Adjusting biaxial strain in the (001) plane to reach a specified minimum direct gap in Ge2SiN4 (P2_1/m)

At which biaxial strain in the (001) plane does the minimum direct gap of Ge2SiN4 (P2_1/m) reach 3.649 eV, within 0.010 eV? Calculations with LDA in CP2K 2026.2 are used to find it. The choice of setting is restricted to -1.5, -0.75, 0, +0.75 and +1.5 %.

The search begins at 0 %, which gives 3.558 eV.

Too low. To find the direction, a second run follows at -0.75 %, giving 3.620 eV.

Not yet far enough. The search continues to -1.5 %, where the result is 3.669 eV.

No setting meets the tolerance. -1.5 % and -0.75 % are neighbours and bracket the target of 3.649 eV, but neither result is close enough. The closest is -1.5 %, with 3.669 eV. Linear interpolation between the two reaches 3.649 eV at about -1.19 %.